For W (bcc), we looked for the pressure at which the elastic constant C44 was 132.8 GPa, give or take 0.6 GPa. We ran PET-OMAD-S in UPET 0.3.1 at one setting after another. We could only run calculations at 0, 2, 4 and 8 GPa, so we limited the search to these settings.

Our first run was at 0 GPa. It gave 126.6 GPa.

We had started at one end of the range, and the result there was already too low. Because no setting lay further out on that side, the search could only continue in the other direction. The next run used 2 GPa and returned 129.7 GPa.

A linear estimate from the last two runs put the target near 4.0 GPa. We used 4 GPa, the closest setting we could take, and obtained 132.8 GPa.

The value lay within the tolerance, and the search was complete after three runs.